### Finding a target minimum direct gap among crystals of space group P4/m

This search looks for a crystal with a minimum direct gap of 2.290 eV, within 0.100 eV, among 8 crystals of space group P4/m. Each candidate in turn gets a PBEsol calculation in GPAW.

For each candidate, earlier calculations supply the volume per atom, shown in the table that follows.

```
candidate,volume per atom (Å³)
Sr2ZrSnO6,13.471
Cs2SnPbCl6,33.655
Cs2SnPbBr6,38.531
HfSnPb2O6,13.598
Sr2HfSnO6,13.426
HfGe2SnO6,12.536
Cs2SnPbI6,46.296
HfCd2SnO6,12.484
```

For crystals of space group P4/m, earlier results indicate that the volume per atom and the minimum direct gap mostly move in opposite directions. The search therefore picks candidates by their volume per atom. We start with Sr2ZrSnO6, which gives 3.891 eV. Too high, so we turn to Cs2SnPbCl6, whose volume per atom of 33.655 Å³ is larger. It gives 1.281 eV. Too low, so we turn to HfSnPb2O6, whose volume per atom of 13.598 Å³ is smaller. It gives 2.261 eV. This meets the target of 2.290 eV, and the search stops after three runs.